**Matching a required defect formation energy within sulfur vacancies in crystals that contain sulfur**

Of 14 sulfur vacancies in crystals that contain sulfur, which reaches a defect formation energy of 3.89 eV, within 0.09 eV? Calculations with PBE+D3(BJ) in VASP answer this, one candidate at a time. The table gives the maximum shift of a host atom of every candidate from earlier calculations.

```
candidate  crystal structure                                                                  defect  max. shift of a host atom (Å)
TaWSe2S2                P3m1                               S vacancy (next to 3 W), cell of 23 atoms                          0.044
Ta3NbS8                 Imm2                               S vacancy (site 4 of 4), cell of 23 atoms                          0.397
WMoSeS3                 P3m1                               S vacancy (site 2 of 6), cell of 35 atoms                          0.050
TiSnTe2S2               P3m1                              S vacancy (next to 3 Ti), cell of 23 atoms                          0.331
TiMoTeS3                P3m1                               S vacancy (site 2 of 3), cell of 23 atoms                          0.768
Al2SeS                   R3m                                             S vacancy, cell of 27 atoms                          0.269
W4SeS7                    Cm                               S vacancy (site 5 of 7), cell of 23 atoms                          0.057
ZrMoS4                  Pmma                     S vacancy (next to 1 Mo and 2 Zr), cell of 23 atoms                          0.324
In4TeSe2S                R3m                                             S vacancy, cell of 31 atoms                          0.277
W2SeS3                  P3m1                               S vacancy (site 3 of 3), cell of 23 atoms                          0.049
ZrSn3S8                 C2/m                               S vacancy (site 1 of 4), cell of 23 atoms                          0.629
W2Mo2SeS7                 Pm                               S vacancy (site 3 of 7), cell of 23 atoms                          0.054
ZrHfSe3S                P3m1  S vacancy, +0.75% biaxial strain in the (0001) plane, cell of 23 atoms                          0.086
Hf2SeS3                 P3m1                               S vacancy (site 2 of 3), cell of 23 atoms                          0.055
```

Among sulfur vacancies in crystals that contain sulfur, those with a larger maximum shift of a host atom have mostly had a lower defect formation energy in earlier results, and the search uses this.

For the S vacancy in ZrHfSe3S, the first candidate, the defect formation energy is 4.02 eV.

This is too high, so the next candidate has a larger maximum shift of a host atom: the S vacancy in In4TeSe2S, with 0.277 Å. It gives 2.69 eV.

The result lies below the target, so the S vacancy in Al2SeS is tried next, as its maximum shift of a host atom is smaller (0.269 Å). It gives 3.89 eV.

The result is within the tolerance. This crystal is the one sought, found after three runs.